The question now is which of 9 crystals of space group Cm has an effective hole mass of 0.297 mₑ, to within 0.070 mₑ. I calculate the effective hole mass with rSCAN in VASP, one candidate at a time. The geometries used here come from an earlier relaxation with PBEsol, which is a different method. Here is the minimum direct gap of each candidate, as found in earlier calculations.

```
candidate	minimum direct gap (eV)
Al3Ga3InAs7	1.3
AlGa3O6	3.4
NbVO5	2.2
AlGa2AsP2	2.0
Ga2AsP	1.4
Al3Ga3InSb7	0.9
AlGa2P2N	0.8
Al3Ga3InP7	1.9
LuGa3O6	2.9
```

Among crystals of space group Cm, a larger minimum direct gap has mostly gone with a larger effective hole mass in earlier results, so I let that steer the search. For AlGa3O6, the first candidate, I find 3.174 mₑ. The result is too high. The next candidate should have a smaller minimum direct gap, so I take Al3Ga3InSb7, with 0.9 eV, and obtain 0.126 mₑ. That is too low, so I turn to a crystal with a larger minimum direct gap: Al3Ga3InAs7, at 1.3 eV. It gives 0.189 mₑ. A linear estimate from the last two runs gives a minimum direct gap of about 2.0 eV. The closest candidate still available is AlGa2AsP2, at 2.0 eV, and it comes out at 0.259 mₑ. That is within the tolerance, so this is the crystal I was looking for.